### Finding the biaxial strain in the (001) plane that gives BaSrZrSnO6 (F-43m) a chosen density

What biaxial strain in the (001) plane gives BaSrZrSnO6 (F-43m) a density of 6.058 g/cm³, within 0.020 g/cm³? PBEsol calculations in Quantum ESPRESSO 7.5 provide the answer. Calculations are available only at -1.2, 0, +1.2 and +2.4 %.

The search starts at 0 %, which gives 6.282 g/cm³.
+2.4 % comes next and gives 6.067 g/cm³. It was chosen because the value so far is too high and stretching a crystal usually lowers its density.
At +2.4 %, with 6.067 g/cm³, the target of 6.058 g/cm³ is met after two runs.